# Searching crystals of three elements for a chosen band gap

This example searches 13 crystals of three elements for a band gap of 2.5 eV, within 0.2 eV. Using GPAW with PBE, we calculate the candidates one by one. The crystal structures were relaxed beforehand with PBEsol, a different method from the one used for these values.

The mean atomic mass is already known for every candidate and is listed in the table below.

<table>
<tr><th>candidate</th><th>mean atomic mass (u)</th></tr>
<tr><td>Mg2SeS (P4/mmm)</td><td>39.9</td></tr>
<tr><td>Li2CO3 (C2/m)</td><td>12.3</td></tr>
<tr><td>TaNb7P8 (Fmm2)</td><td>67.4</td></tr>
<tr><td>MnFeNi2 (I-4m2)</td><td>57.0</td></tr>
<tr><td>ScInN2 (I4_1/amd)</td><td>46.9</td></tr>
<tr><td>HfSiO4 (I4_1/amd)</td><td>45.1</td></tr>
<tr><td>NbSiC2 (P-4m2)</td><td>36.3</td></tr>
<tr><td>TiTaO4 (P-4m2)</td><td>48.8</td></tr>
<tr><td>Mg3Zn2O5 (C2/m)</td><td>28.4</td></tr>
<tr><td>Li2MnF6 (P4_2/mnm)</td><td>20.3</td></tr>
<tr><td>NiIrGe2 (P2_1/m)</td><td>99.0</td></tr>
<tr><td>YInN2 (C2/m)</td><td>57.9</td></tr>
<tr><td>GaIn3N4 (Amm2)</td><td>58.8</td></tr>
</table>

The choice is guided by earlier results for crystals of three elements. In these, a higher mean atomic mass mostly comes with a smaller band gap.

We begin with MnFeNi2. Its band gap comes out as 0.0 eV. As the value falls short of the target, a crystal with a lower mean atomic mass is chosen next. This is Mg3Zn2O5, at 28.4 u, and the result is 2.5 eV. That is close enough to 2.5 eV, and the search ends with this crystal.